This search finds the share of Ga replaced by B for which AlGa2InP4 (Amm2) reaches a formation energy of −0.132 eV/atom, with a tolerance of 0.010 eV/atom. Runs use PBEsol in the unnamed plane-wave code. Only the following settings are available for runs: 0, 25, 50, 75 and 100 %.

A first calculation at 100 % yields −0.090 eV/atom. The first run already used a setting at the end of the range, and its value came out too high. That leaves only the settings on one side of it, so the next run uses 50 %. It gives −0.215 eV/atom. A linear estimate from the last two runs puts the target at about 83 %. The run at 75 %, the closest setting, gives −0.137 eV/atom. This is close enough to −0.132 eV/atom. The search is complete.